The biaxial strain in the (0001) plane at which Ni3Pb2S2 (R-3m) reaches a chosen strain normal to the plane

The question was at which biaxial strain in the (0001) plane the strain normal to the plane of Ni3Pb2S2 (R-3m) comes to 1.7 %, within 0.2 %. I answered it by calculations with PET-OMat-S in UPET. Only the settings -2, -1, +1 and +2 % can be run, and no values in between.

The starting point was +1 %, where the result was -0.8 %. It is known that a crystal that is stretched in a plane usually gets thinner across it. As the value was too low, the next run used -2 %, and the result was 1.7 %. As this is within the tolerance, no further runs were needed. The search took two runs in total.